One of 11 crystals that contain zirconium is to be found whose density is 5.43 g/cm³, to within 0.10 g/cm³. PBEsol calculations in CP2K 2026.2 treat one candidate at a time.

Known beforehand is the mean atomic mass of every candidate:

| candidate | mean atomic mass (u) |
|---|---|
| ZrTi2Pb3O9 (Cmmm) | 63.5 |
| ZrTiO4 (P2_1) | 33.8 |
| ZrMoCN (P3m1) | 53.3 |
| Zr6FeTe2 (P-62m) | 95.4 |
| ZrHf2GeO8 (Pmm2) | 54.1 |
| Ba2ZrNbO6 (P4/mmm) | 55.5 |
| ZrHfC2 (R-3m) | 73.4 |
| ZrAg (P4/mmm) | 99.5 |
| SrZrO3 (Amm2) | 45.4 |
| Ca2ZrTiO6 (Pmm2) | 31.5 |
| Zr3HfS8 (Cmmm) | 59.1 |

For crystals that contain zirconium, a higher mean atomic mass has mostly gone with a higher density in earlier results, and the choice follows this.

The first candidate is ZrHf2GeO8. Its density comes out as 8.36 g/cm³.

The value exceeds the target, so the choice moves to a lower mean atomic mass. ZrTiO4 (33.8 u) gives 5.48 g/cm³.

This is the crystal sought, and the search stops here after two runs.